### Tuning the density of Au (fcc) through the share of Au replaced by Ag

The aim of this part of the work was to locate the share of Au replaced by Ag for which the density of Au (fcc) equals 17.99 g/cm³ within a tolerance of 0.40 g/cm³. The calculations were carried out with PBE in GPAW. Since runs are possible only at 0, 25, 50, 75 and 100 %, the answer is restricted to these values.

An initial calculation at 50 % yields 14.13 g/cm³. With the value below the target and only one run available, we probed the dependence with a calculation at 25 %, which gives 16.09 g/cm³. A straight line through the last two results reaches the target at about 1 %. The nearest available setting is 0 %, which gives 17.99 g/cm³. This value lies within the tolerance, so the search was complete after three runs.